This search concerns CdF2 (fluorite): which biaxial strain in the (111) plane gives an in-plane stress of -1.5 GPa, within 0.2 GPa? Each run is a PET-OMat-S calculation in UPET. Only the settings -2, -1, +1 and +2 % are available, so the search is limited to these values.

First setting: +2 %. Result: 1.6 GPa. The current value is too high. From physics, more stretching needs more tensile stress. That points us to +1 %, and the run gives 0.7 GPa. Following a straight line through the two latest results, the target should lie near -1.4 %. The run at -1 %, the nearest setting, gives -0.7 GPa. From the last two runs, a linear estimate points to -2.1 %. Rounding to the nearest available setting, we run at -2 % and obtain -1.6 GPa. The result matches the target within the tolerance, so we stop here.